**Al6AsP5 (P-4m2): finding the pressure that gives a chosen minimum direct gap**

We seek the pressure at which the minimum direct gap of Al6AsP5 (P-4m2) comes to 1.30 eV, within 0.01 eV. Each run is a calculation with PBEsol in VASP 6.6.1. Runs are possible at 0, 1, 2, 3 and 4 GPa and at no other setting.

We begin at 0 GPa. The result is 1.36 eV. With the first run at the edge of the range and its value too high, one side of the range is closed. The next run is at 1 GPa. Its value is 1.34 eV. By a linear estimate, the target lies at about 3.0 GPa. The closest setting we can use is 3 GPa, which gives 1.30 eV. The tolerance is satisfied. The search therefore ends.

For reference, the next table records every run in this section. The rows follow the order in which the runs were made.

```json
[
  {"pressure (GPa)": 0, "minimum direct gap (eV)": 1.36},
  {"pressure (GPa)": 1, "minimum direct gap (eV)": 1.34},
  {"pressure (GPa)": 3, "minimum direct gap (eV)": 1.30}
]
```